Setting the band gap of Rb2Se (antifluorite) by adjusting the biaxial strain in the (110) plane

At what biaxial strain in the (110) plane does Rb2Se (antifluorite) reach a band gap of 1.651 eV, to within 0.004 eV? Calculations with PBEsol in Elk 10.4.9 answer this. Before these calculations, all structures had been relaxed using PBE. Any answer must be taken from the settings that can actually be run, which are 0, +0.8, +1.6 and +2.4 %.

Starting at 0 %, the result is 1.707 eV. The first run used the setting at one end of the range, and its value came out too high. That leaves only the settings on one side, so +0.8 % is tried next. It gives 1.679 eV.

A straight line through the last two runs reaches the target at about +1.60 %. The nearest available setting is +1.6 %, which gives 1.650 eV. The result lies within the tolerance, which ends the search after three runs.